# Selecting from crystals that contain selenium by formation energy

This search goes through 13 crystals that contain selenium, calculating the formation energy of each in turn with PBE in the unnamed plane-wave code, until one reaches -1.2822 eV/atom within 0.0500 eV/atom.

Known values of mean atomic mass for the candidates are as follows.

\begin{tabular}{lr}
\hline
candidate & mean atomic mass (u) \\
\hline
Cd2Hg3Te3Se2 (Cm) & 136.73 \\
MgSe (rock salt) & 51.64 \\
W2MoSe9 (Cmmm) & 97.86 \\
MgSe (zinc blende) & 51.64 \\
AlGaIn2Se6 (R3) & 80.02 \\
Tl4CdAs4Se (R3m) & 130.86 \\
Na3TaSe4 (I-43m) & 70.73 \\
Mg5Hg2Te6Se (Imm2) & 97.66 \\
ZrTiSe4 (Pmmn) & 75.83 \\
Mg6ZnSe7 (R-3m) & 54.57 \\
BiSbSe2O2 (Cmmm) & 86.78 \\
Rb5AgSe3 (P-62m) & 85.79 \\
HgCdSe2 (Pmn2\_1) & 117.74 \\
\hline
\end{tabular}

Guiding the choice is a trend from earlier results for crystals that contain selenium: those with a higher mean atomic mass mostly have a higher formation energy.

1. For Rb5AgSe3, the first candidate, the formation energy is -0.8428 eV/atom.
2. Too high. Turning to a lower mean atomic mass, the next candidate is Mg6ZnSe7 (54.57 u), which gives -1.1140 eV/atom.
3. With the value too high, MgSe (rock salt) is tried next for its lower mean atomic mass of 51.64 u. Result: -1.2406 eV/atom.

That matches the target of -1.2822 eV/atom, so this is the crystal the search was looking for. Total: three runs.